For ZrHfSi2 (P2_1/c), we look for the strain along [001] under uniaxial stress at which the volume per atom equals 16.804 Å³ within a tolerance of 0.020 Å³. The answer is found by running PBEsol calculations in the unnamed plane-wave code at several settings. Calculations in this data set can be run only at -3, -1.5, 0, +1.5 and +3 %, and no intermediate settings are available.

A first calculation at +3 % returns 17.222 Å³. The result up to here was too high. Given that stretching a crystal usually gives it more volume, the appropriate next setting was +1.5 %, and it gave 17.096 Å³. A linear estimate from the last two runs places the target near -2.0 %, so the next run is made at the nearest available setting, -1.5 %. It yields 16.864 Å³. That step moved toward the target without reaching it. Going further in the same direction, the run at -3 % gives 16.760 Å³. No available setting gives a result within the tolerance of the target. The two neighbouring settings -3 % and -1.5 % bracket 16.804 Å³, and the closer of them, -3 %, gives 16.760 Å³. A straight line between their results would reach the target at about -2.4 %.